Using MACE 0.3.16 with MACE-MPA-0, we search for the biaxial strain in the (10-10) plane at which the mean nearest-neighbour distance of GaInP2 (P3m1) equals 2.432 Å within 0.001 Å. The set of available settings is limited to -2.25, -1.5, -0.75 and 0 %.

The first calculation is made at 0 % and gives 2.449 Å. At this stage the value is too high. We know that stretching a crystal usually moves its atoms apart, so we move to -0.75 % and obtain 2.440 Å. A linear estimate from the last two runs puts the target at about -1.42 %. The nearest setting we can use is -1.5 %, giving 2.432 Å. The target of 2.432 Å is met within the tolerance, and the search ends here.